Sought is the pressure at which Ti (hcp) has a change in volume per atom of -8.6 % (within 0.4 %). Calculations with PBE in Quantum ESPRESSO 7.5 are used for this. No settings other than 4, 8, 12 and 16 GPa are accessible for the runs.

A starting run at 4 GPa yields -3.3 %. Too high a value was returned by the first run, made at an extreme setting. This left settings on a single side, of which 8 GPa was taken next. It gave -6.2 %. The last two runs are joined by a straight line, which meets the target at about 11.3 GPa. The nearest setting, 12 GPa, gives -8.7 %. This result is accepted, as it falls within the tolerance of the target. The search required three runs.

The runs described in this section are listed below in chronological order.

```
pressure (GPa)	change in volume (%)
4	-3.3
8	-6.2
12	-8.7
```